Question: at which biaxial strain in the (110) plane does the density of Y3Si6N11 (P4bm) reach 4.291 g/cm³, within 0.008 g/cm³? Calculations with PET-MAD-S 1.6 in UPET answer it. Runs are available only at -2.25, -1.5, -0.75 and 0 %.

At -0.75 %, the first run gives 4.182 g/cm³.

Current value: too low. It is known that stretching a crystal usually lowers its density. That points to -1.5 %, which gives 4.236 g/cm³.

A straight line through the two latest runs meets the target at about -2.26 %. At -2.25 %, the nearest setting, the run gives 4.290 g/cm³.

This is within the tolerance. The search ends.